# Looking through crystals of space group P-4m2 that contain fluorine for a suitable shear modulus

The task is to find which of 8 crystals of space group P-4m2 that contain fluorine comes to a shear modulus of 14 GPa, allowing 1 GPa. The candidates are calculated with PET-MAD-S 1.6 in UPET, one at a time. From previous calculations, the formation energy is known for all of the candidates. These values are collected in the table.

<table>
<tr><th>candidate</th><th>formation energy (eV/atom)</th></tr>
<tr><td>Ba2CdSe2F2</td><td>−2.7332</td></tr>
<tr><td>Ca2CdSe2F2</td><td>−2.6737</td></tr>
<tr><td>Sr2CdSe2F2</td><td>−2.7309</td></tr>
<tr><td>ZrHfN2F2</td><td>−2.6117</td></tr>
<tr><td>Ba2HI2F</td><td>−2.4200</td></tr>
<tr><td>Y3Ge2F</td><td>−1.4011</td></tr>
<tr><td>Y3Si2F</td><td>−1.2399</td></tr>
<tr><td>Y3SiGeF</td><td>−1.3206</td></tr>
</table>

For crystals of space group P-4m2 that contain fluorine, previous calculations suggest that a higher formation energy usually goes together with a smaller value of the shear modulus. The search made use of this trend.

The first calculation is for Y3SiGeF and gives 16 GPa. The result lies above the target, so Y3Si2F is tried next, as its formation energy is higher (−1.2399 eV/atom). It gives 15 GPa. With this value inside the tolerance, this crystal is the one that was looked for.